Among 9 crystals that contain magnesium, I looked for one with a minimum direct gap of 2.289 eV within 0.100 eV, calculating the minimum direct gap with MN15 in VASP 6.6.1 for one candidate at a time. The crystal structures were relaxed beforehand with r2SCAN. The table below gives the known mean atomic mass of every candidate.

| candidate | structure | mean atomic mass (u) |
|---|---|---|
| Mg2SeS | P3m1 | 40 |
| CaMg2BiN | P4/mmm | 62 |
| MgSO4 | Cmcm | 20 |
| CaMg2SbN | P4/mmm | 45 |
| CaMg2PN | P4/mmm | 27 |
| CaMg2AsN | P4/mmm | 36 |
| Mg2SeS | I-42d | 40 |
| Mg2SeS | R-3m | 40 |
| Mg2SeS | P-4m2 | 40 |

I chose candidates using a trend seen in earlier results for crystals that contain magnesium: those with a higher mean atomic mass mostly have a smaller minimum direct gap.

The search opened with MgSO4, which yielded 9.631 eV. This is too high, so I turned to a crystal with a higher mean atomic mass: CaMg2BiN, whose mean atomic mass is 62 u. It gave 1.648 eV. Since the result is below the target, the next candidate was CaMg2SbN, with a lower mean atomic mass of 45 u. This gave 2.284 eV. This agrees with 2.289 eV within the tolerance, so no further candidates needed to be examined.